### Target density for PtSn3S8 (R-3m): a search over biaxial strain in the (0001) plane

The aim of this search is to find the biaxial strain in the (0001) plane at which the density of PtSn3S8 (R-3m) reaches 4.84 g/cm³, within 0.01 g/cm³. Each setting is checked by a calculation with PBEsol in VASP. The available settings are -0.8, 0, +0.8 and +1.6 %, and runs at any other setting are not possible.

At 0 %, the starting point, the result is 4.96 g/cm³. The latest result is too high. The next setting is taken from the side indicated by the fact that stretching a crystal usually lowers its density, so the search proceeds to +0.8 %, where the value is 4.90 g/cm³. From the last two points, a linear estimate places the target at roughly +1.60 %. The run at +1.6 %, the closest setting on offer, returns 4.84 g/cm³. This meets the target within the allowed tolerance, and the search ends with three runs in total.